We have 13 films with (10-10) faces and want the one whose ionisation energy is 5.78 eV, within 0.07 eV. Each candidate gets its own LDA calculation in Quantum ESPRESSO, one after another. The earlier calculations give us the band gap of every candidate, as the table shows:

| candidate | crystal structure | film | band gap (eV) |
|---|---|---|---|
| Ga3As2P(10-10) | – | 10 Å, P at the surface | 1.11 |
| AlInS3(10-10) | P6_3/mmc | 6.8 Å | 0.93 |
| ZnS(10-10) | P6_3mc | 4.3 Å | 0.70 |
| AlP(10-10) | wurtzite | 13.3 Å | 1.62 |
| CdO(10-10) | – | 12 Å, Cd at the surface | 0.16 |
| Al4As3N(10-10) | – | 14 Å, N at the surface | 0.93 |
| GaCuO2(10-10) | P6_3/mmc | 5.1 Å | 0.86 |
| MgSn2Br6(10-10) | P-31m | 12.2 Å | 1.97 |
| Al2GaInO6(10-10) | P-3m1 | 8.2 Å | 1.73 |
| CdSe(10-10) | wurtzite | 11.1 Å | 1.03 |
| ScAlN2(10-10) | R-3m | 3.5 Å | 1.63 |
| Cs2ZrF6(10-10) | P-3m1 | 21.4 Å | 6.86 |
| SiGe3(10-10) | P6_3mc | 10.2 Å, H-capped | 0.71 |

What guides the choice is a trend in earlier results for films with (10-10) faces: where the band gap is larger, the ionisation energy is mostly higher too.

Our first pick is Ga3As2P(10-10). It comes out at 5.37 eV. Since that is too low, MgSn2Br6(10-10), with a larger band gap of 1.97 eV, is next. Result: 6.10 eV. A straight line through the last two results puts the target at a band gap of about 1.59 eV. Among the candidates left, AlP(10-10) comes nearest with 1.62 eV, and it gives 5.82 eV. So this is the crystal we were looking for.